# Choosing one of the crystals that contain lithium by its density

The question here was which of the 13 crystals that contain lithium reaches a density of 6.12 g/cm³ to within 0.20 g/cm³. I used LDA in SIESTA 5.4.2 and calculated the candidates one after the other. For every candidate the mean atomic mass was known beforehand, as shown in the table.

<table>
<tr><th>candidate</th><th>structure</th><th>mean atomic mass (u)</th></tr>
<tr><td>LiAuS2</td><td>Pnnm</td><td>67</td></tr>
<tr><td>Li2O</td><td>Pn-3m</td><td>10</td></tr>
<tr><td>Li2TaNbO6</td><td>R3</td><td>38</td></tr>
<tr><td>LiBeP</td><td>P4/nmm</td><td>16</td></tr>
<tr><td>LiAg2Sn</td><td>Heusler</td><td>85</td></tr>
<tr><td>LiCu3O2</td><td>R-3m</td><td>38</td></tr>
<tr><td>LiYNCl</td><td>R3m</td><td>36</td></tr>
<tr><td>Li5InTeN2</td><td>P4/mmm</td><td>34</td></tr>
<tr><td>Li12Bi3Sb</td><td>Pm-3m</td><td>52</td></tr>
<tr><td>Li2TaNbO6</td><td>P4/mmm</td><td>38</td></tr>
<tr><td>LiAl3</td><td>Cu3Au type</td><td>22</td></tr>
<tr><td>LiInSe2</td><td>Pna2_1</td><td>70</td></tr>
<tr><td>LiPt2Sn</td><td>Heusler</td><td>129</td></tr>
</table>

I chose the next candidate based on earlier results for crystals that contain lithium, where a higher mean atomic mass usually comes with a higher density. I started with LiAl3, which gave 2.34 g/cm³. This was too low, so I chose a crystal with a higher mean atomic mass next: LiAuS2, whose mean atomic mass is 67 u. It gave 6.18 g/cm³. I took this crystal as the answer, having made two runs.